## Finding the share of Al replaced by Mn at which AlNi (CsCl type) reaches a wanted net spin moment per atom

At which share of Al replaced by Mn does the net spin moment per atom of AlNi (CsCl type) reach 2.2 μB, within 0.1 μB? We answer this with PBE calculations in Quantum ESPRESSO. All structures had been relaxed with PBEsol before these calculations. Runs can be performed at 25, 50, 75 and 100 %, but not at any intermediate setting.

Starting at 50 %, we obtain 1.1 μB. Too low so far. To see which way to move, we add a run at 25 %, giving 0.5 μB. By a linear estimate the target lies near 96 %. The nearest setting we can use is 100 %, which gives 2.2 μB. That result meets the target of 2.2 μB within the tolerance, and we stop after three runs.